The question here is at which biaxial strain in the (0001) plane the density of AlGaPN (P3m1) reaches 3.700 g/cm³, within 0.007 g/cm³, and calculations with PBE in the unnamed code are used to answer it. The calculations, however, can be carried out only at the settings -0.8, 0, +0.8 and +1.6 %, and the answer must therefore be sought among these values.

The search opens with a run at 0 %, which gives 3.749 g/cm³.

It is known that stretching a crystal usually lowers its density. With the current value too high, this fixes the side on which the search must continue, and the run with +1.6 % returned 3.658 g/cm³.

The last two runs, joined by a straight line, suggest that the target is reached at about +0.86 %. We therefore take +0.8 %, the nearest setting, and obtain 3.703 g/cm³.

That is close enough to 3.700 g/cm³, so no further run is needed.